The maximum zone-centre phonon frequency without LO shift of AlN (wurtzite) is to be brought to 704.2 cm⁻¹, within 2.0 cm⁻¹, by adjusting the strain along [0001] under uniaxial stress. Each setting is calculated with PBE using VASP. Calculations are available only at the following settings: -2, -1, 0, +1 and +2 %.

The first run, at -2 %, gives 720.7 cm⁻¹. With the first value too high at an end of the available range, all remaining settings lie on one side of it. Next comes -1 %, at which the result is 714.4 cm⁻¹. A linear estimate from the last two runs puts the target at about +0.6 %. The closest setting available is +1 %, and it gives 700.0 cm⁻¹. On a straight line through the two latest runs, the target falls at about +0.4 %. At 0 %, the nearest setting, the value is 707.5 cm⁻¹. Between the adjacent settings 0 % and +1 % the result passes through the target of 704.2 cm⁻¹, but neither value is within the tolerance, so no setting is found. Of the two, 0 % comes closest, at 707.5 cm⁻¹. By linear interpolation the target corresponds to approximately +0.4 %.